**The band gap of AlInO3 (P6_3/mmc) as a function of pressure**

The aim of this series is to determine at which pressure the band gap of AlInO3 (P6_3/mmc) reaches 3.16 eV, within 0.01 eV. Calculations with rSCAN in GPAW 26.7.0 are used to answer this. The structures used here were relaxed beforehand with PBEsol. Calculations can be carried out only at the following settings: 0, 1.5, 3 and 4.5 GPa.

The initial run was made at 0 GPa and produced 3.00 eV. The starting setting was the most extreme one available. Its value fell short of the target. Settings on the far side do not exist, so the search moved the other way. With 3 GPa, the value is 3.11 eV. On a straight-line estimate through the last two results, the target lies at about 4.4 GPa. The next run was therefore made at 4.5 GPa, the nearest possible setting, and gave 3.16 eV. This value agrees with the target of 3.16 eV within the tolerance, and the search ends here.